Biaxial strain in the (100) plane as a means of setting the density of Ir2RuWO8 (Cmmm)

For Ir2RuWO8 (Cmmm), the biaxial strain in the (100) plane is sought that yields a density of 10.01 g/cm³, with a tolerance of 0.02 g/cm³. Answers are obtained from MACE-MPA-0 calculations carried out with MACE 0.3.16. In the present work, only the settings -3, -2, -1 and 0 % were accessible to calculation.

At 0 %, the first result is 9.75 g/cm³. The value obtained so far is too low. Since stretching a crystal usually lowers its density, the next run used -1 %, which gave 9.87 g/cm³.

From a linear estimate through the last two points, the target is expected near -2.2 %. We therefore run at -2 %, the closest available setting, and obtain 10.00 g/cm³. The result agrees with the target of 10.01 g/cm³ within the tolerance, which concludes the search.